The aim was to find which of 14 crystals of space group C2/m that contain sulfur has a transverse speed of sound of 1.848 km/s to within 0.070 km/s. Candidates were calculated one after another with MACE 0.3.16 at the MACE-MPA-0 level. The mean nearest-neighbour distance of each candidate, as known from earlier calculations, is listed in the following table.

<table>
<tr><th>candidate</th><th>mean nearest-neighbour distance (Å)</th></tr>
<tr><td>Mg6Si2SO</td><td>2.3331</td></tr>
<tr><td>Cs8TeSeS2</td><td>3.6056</td></tr>
<tr><td>Ge4TeSeS2</td><td>2.7279</td></tr>
<tr><td>MgFeS2O8</td><td>1.5759</td></tr>
<tr><td>Pb5SeS4</td><td>3.0107</td></tr>
<tr><td>Zn6Se5S</td><td>2.6150</td></tr>
<tr><td>HfTiSn2S8</td><td>2.5089</td></tr>
<tr><td>Mg6Se5S</td><td>2.6973</td></tr>
<tr><td>Ti2NiS4</td><td>2.3858</td></tr>
<tr><td>Pb5Se3S2</td><td>3.0375</td></tr>
<tr><td>Ca4CSI2</td><td>2.7657</td></tr>
<tr><td>Ta2S5</td><td>2.3163</td></tr>
<tr><td>Pb2SeS</td><td>3.0376</td></tr>
<tr><td>Cd2SeSO8</td><td>1.6958</td></tr>
</table>

The choice of the next candidate was based on earlier results for crystals of space group C2/m that contain sulfur, according to which a larger mean nearest-neighbour distance is mostly accompanied by a lower transverse speed of sound.

Initially, Mg6Si2SO was calculated, and its transverse speed of sound was found to be 2.323 km/s. Since the value exceeded the target, Ge4TeSeS2, with a larger mean nearest-neighbour distance of 2.7279 Å, was calculated next, yielding 2.434 km/s. The result for Ge4TeSeS2 moved away from the target, contrary to the rule of thumb, which indicates that the mean nearest-neighbour distance is not the only factor. The search was nevertheless continued. As the value was too high, Pb2SeS was taken next because of its larger mean nearest-neighbour distance of 3.0376 Å. A value of 1.737 km/s was obtained. Fitting a straight line to the last two results pointed to a mean nearest-neighbour distance of about 2.9883 Å. Next was Pb5SeS4, with 3.0107 Å, the nearest available. Result: 1.799 km/s. Since this result lies within the tolerance, the search was concluded with this crystal.